At what strain along [010] under uniaxial stress does W2MoSi4Ge2 (Cm) arrive at a volume per atom of 13.855 Å³, give or take 0.010 Å³? The search below answers this with MACE-MPA-0 calculations in MACE 0.3.16. Runs are available at -4.5, -3, -1.5 and 0 % and at no other settings.

The first run, at -4.5 %, gives 13.762 Å³. So far the result is too low. Physics offers a guide here: stretching a crystal usually gives it more volume. Following that hint, the next run uses -1.5 % and yields 13.953 Å³. Fitting a straight line to the last two points puts the target near -3.0 %. At -3 %, the nearest setting available, the result is 13.853 Å³. This is within the tolerance of the target value, so no further runs are needed.